## The strain along [111] under uniaxial stress at which KTaO3 (cubic perovskite) reaches a given volume per atom

To find the strain along [111] under uniaxial stress at which KTaO3 (cubic perovskite) has a volume per atom of 12.976 Å³ (within 0.010 Å³), calculations were run with PET-OMat-S using UPET. The data set contains runs for -4.5, -3, -1.5 and 0 %, and for no other settings.

A first run is made at 0 %. It gives 13.057 Å³. So far the value is too high. It is known that stretching a crystal usually gives it more volume. This points to -1.5 % as the next setting, and the run there gives 12.970 Å³.

This meets the target of 12.976 Å³ within the tolerance. The search took two runs in total. An interpolation between the runs puts the setting for exactly 12.976 Å³ at about -1.40 %.